At what strain along [110] under uniaxial stress is the density of ZrSO (P4/nmm) 5.802 g/cm³, to within 0.004 g/cm³? We find out with PET-OMAD-S calculations in UPET. Runs are possible only at -3, -2, -1 and 0 %.

A run at 0 % opens the search with 5.749 g/cm³.

Because stretching a crystal usually lowers its density, a value that is too low calls for a step toward −1 %. That run yields 5.776 g/cm³.

A straight line through the last two results puts the target at roughly −2.0 %. At −2 %, the nearest setting available, the value is 5.803 g/cm³.

The result is close enough to the target of 5.802 g/cm³. The search stops here.